Among 9 point defects in crystals that contain rubidium, a defect formation energy of 2.0 eV, within 0.1 eV, is sought. Each candidate is calculated in turn with PET-MAD-S 1.6 in UPET. Earlier calculations give the outward shift of the neighbours for each candidate, as follows.

| candidate | crystal structure | defect | mean outward shift of neighbours (Å) |
|---|---|---|---|
| RbZn4As3 | P4/mmm | Zn vacancy, cell of 31 atoms | −0.08 |
| Rb2AgPdF6 | I4/mmm | F vacancy, cell of 29 atoms | −0.20 |
| RbBiTe2 | P6_3/mmc | Bi vacancy, cell of 31 atoms | −0.01 |
| Rb2Li2SeS | P2_1/m | S vacancy, cell of 23 atoms | 0.22 |
| RbW2O6 | Fm-3m | Rb vacancy, cell of 35 atoms | −0.02 |
| RbTlTe | Pnma | Tl-on-Rb antisite, cell of 24 atoms | −0.04 |
| RbWN2F | P4/mmm | Rb vacancy, cell of 29 atoms | 0.00 |
| Rb2WCl6 | Fm-3m | Rb vacancy, cell of 35 atoms | −0.02 |
| RbAgF3 | cubic perovskite | F vacancy, cell of 34 atoms | −0.18 |

For point defects in crystals that contain rubidium, earlier results link a larger outward shift of the neighbours to a higher defect formation energy in most cases. The choice follows this rule.

The search starts with the Tl-on-Rb antisite in RbTlTe, which gives 1.5 eV. The value falls short of the target, so the next candidate has a larger outward shift of the neighbours. The Rb vacancy in RbWN2F, at 0.00 Å, gives 3.1 eV. The value lies above the target, so the Rb vacancy in RbW2O6 is chosen for its smaller outward shift of the neighbours, −0.02 Å. It yields 2.0 eV. This meets the target within the tolerance, so the search ends here with this crystal.